A screen of films that contain scandium by ionisation energy

The aim is to find, among 12 films that contain scandium, a crystal with an ionisation energy of 3.8 eV within 0.1 eV. Candidates are calculated one after another with HSE06 in VASP. These calculations start from structures that had already been relaxed with PBE.

The table lists the band gap of each candidate, taken from earlier calculations.

| candidate | crystal structure | film | band gap (eV) |
|---|---|---|---|
| Sc2BiN3(010) | Immm | 7.2 Å | 0.9 |
| YScN2(110) | P4/mmm | 11.8 Å | 1.1 |
| ScTlS2(11-20) | P6_3/mmc | 9.5 Å | 2.3 |
| ScInS3(010) | Cm | 7.6 Å | 2.5 |
| Sc2InN3(10-10) | P-3m1 | 11.3 Å | 0.9 |
| La2Y3Sc5N10(100) | – | 8 Å, La at the surface | 0.4 |
| ScAlO3(001) | Pnma | 9.9 Å | 5.1 |
| ScCuS2(11-20) | P3m1 | 7.5 Å | 2.6 |
| YSc2InN4(110) | – | 10 Å, In at the surface | 1.0 |
| ScAlGaN3(010) | Imm2 | 6.6 Å | 3.0 |
| ScAl3O6(10-10) | P-3m1 | 8.2 Å | 4.7 |
| Sc2Se3(010) | Pnma | 5.7 Å | 2.2 |

Earlier results indicate that, for films that contain scandium, the ionisation energy is mostly higher where the band gap is larger. The choice of candidates follows this pattern.

The search begins with La2Y3Sc5N10(100). Its ionisation energy is 2.7 eV.

The value falls short of the target, so the next choice is YScN2(110), whose band gap is larger at 1.1 eV. Its result is 3.8 eV.

The result is close enough to 3.8 eV, so this crystal is the one the search was looking for.